This search goes through 11 films with (100) faces that contain silicon, one at a time, until one shows a work function of 4.77 eV within 0.04 eV. Method: PBEsol in VASP 6.6.1. Mean nearest-neighbour distance of each candidate, from earlier calculations:

| candidate | crystal structure | film | mean nearest-neighbour distance (Å) |
|---|---|---|---|
| NiIrRuSi6(100) | Imm2 | 3.9 Å | 2.33 |
| ZrHf3Si4(100) | – | 14 Å, Zr at the surface | 2.55 |
| NiSi(100) | Pnma | 12.8 Å | 2.26 |
| ZrTiSi2(100) | Pmn2_1 | 5.5 Å | 2.49 |
| PtRuRe2Si2(100) | Pmn2_1 | 3.9 Å | 2.39 |
| TiSiGe(100) | Fdd2 | 6.1 Å | 2.51 |
| TiMoSi3Ge(100) | C2 | 6.2 Å | 2.53 |
| ScNbSi2(100) | Pmn2_1 | 5.5 Å | 2.50 |
| Zn3Cu3Si2(100) | – | 7 Å, Zn at the surface | 2.49 |
| NbWSi4(100) | C2/m | 8.0 Å | 2.55 |
| HfTiSi3Ge(100) | C2 | 4.3 Å | 2.47 |

For films with (100) faces that contain silicon, earlier calculations found a smaller work function mostly where the mean nearest-neighbour distance is larger. The next candidate is picked on that basis.

A first calculation for ZrHf3Si4(100) gives 2.68 eV. Since the value is too low, NiSi(100) is tried next for its smaller mean nearest-neighbour distance of 2.26 Å. It gives 4.88 eV. Since the value is too high, NiIrRuSi6(100) is tried next for its larger mean nearest-neighbour distance of 2.33 Å. It gives 4.77 eV. This is the crystal sought, and the search ends.